Problem: find the strain along [111] under uniaxial stress at which the band gap of Si (diamond) reaches 1.78 eV within 0.02 eV. The band gap is calculated with PBE0 in PySCF. Crystal structures were relaxed beforehand with PBEsol. Calculations are available only at the following settings: -3, -2, -1 and 0 %.

At 0 % the calculation yields 1.98 eV. An extreme setting was used first and gave a value above the target. The search is thus confined to the settings on the opposite side, of which −1 % is taken next. It yields 1.89 eV. From the last two runs a linear estimate gives about −2.2 %, so the next run is at −2 %, the nearest setting to it. It returns 1.77 eV. The tolerance is met, and no further runs are needed. The search took three runs.